## Finding the biaxial strain in the (010) plane that gives Si3GeO8 (C2/m) a chosen density

The question here is at which biaxial strain in the (010) plane the density of Si3GeO8 (C2/m) reaches 4.90 g/cm³, within 0.01 g/cm³. We answer it with calculations using r2SCAN in VASP 6.6.1. Results can be looked up for the settings -1, 0, +1 and +2 %, but not for any intermediate setting.

Starting at 0 %, we obtain 4.83 g/cm³. The value so far is too low. Since stretching a crystal usually lowers its density, the next run moves to −1 %, which gives 4.90 g/cm³. Since this is within the tolerance, the search is complete.